We want the biaxial strain in the (10-10) plane that brings the mean nearest-neighbour distance of ZnHgSeS (P3m1) to 2.391 Å, give or take 0.001 Å. Calculations with MACE-MPA-0+D3(BJ), run in MACE, are used to find it. The set-up allows -4.5, -3, -1.5 and 0 % only, so any answer has to come from one of these.

A first calculation at −1.5 % comes out at 2.407 Å.

Current result too high. Physically, stretching a crystal usually moves its atoms apart. That points towards −3 %, which returns 2.398 Å.

Drawing a straight line through the last two points puts the target near −4.2 %. We run the nearest available setting, −4.5 %, and get 2.391 Å.

That is near enough to 2.391 Å. Search finished after three runs.